We want the biaxial strain in the (110) plane at which Ca6SiSnO2 (P4/mmm) has a volume per atom of 20.25 Å³, give or take 0.08 Å³. The runs below use PBEsol+D3 in SIESTA 5.4.2. The choice is limited to -2.4, -1.2, 0, +1.2 and +2.4 %, so any answer has to be one of those.

A first calculation at 0 % comes out at 20.63 Å³.

The value so far is too high. Since stretching a crystal usually gives it more volume, the next setting to try is −2.4 %, and that gives 19.85 Å³.

The linear estimate through the last two runs is about −1.2 %. Running the nearest setting, −1.2 %, gives 20.24 Å³.

This is within tolerance. The answer is −1.2 %, giving 20.24 Å³, found after three runs.

All of the runs discussed so far, in the sequence they were performed:

| strain (%) | volume per atom (Å³) |
|---|---|
| 0 | 20.63 |
| −2.4 | 19.85 |
| −1.2 | 20.24 |